Which biaxial strain in the (100) plane brings the volume per atom of Zr4HfTiN6 (Cm) to 11.21 Å³, within 0.02 Å³, can be answered with PBE calculations in the unnamed plane-wave code, and that is what was done here. The calculations can only be done at -3.6, -2.4, -1.2 and 0 %, not at values in between.

A first calculation at 0 % comes out at 11.68 Å³. At this point the result is too high. We know that stretching a crystal usually gives it more volume, so the search moves to -2.4 %, and that run gives 11.37 Å³. A linear estimate from the last two results points to roughly -3.6 %. Running at -3.6 %, the nearest setting to that, gives 11.22 Å³. This is close enough to the target of 11.21 Å³, and the search ends after three runs.